At what biaxial strain in the (100) plane does the volume per atom of Pt4Si3Ge (Pm) come to 15.272 Å³, within 0.020 Å³? Calculations with PBEsol in GPAW answer this. The available settings are limited to -3.6, -2.4, -1.2 and 0 %.

The first calculation is done at −2.4 %. It comes out at 14.956 Å³. Our current value is too low, and stretching a crystal usually gives it more volume. The search therefore moves to 0 %, which gives 15.267 Å³. This is close enough to the target, and no further runs are needed.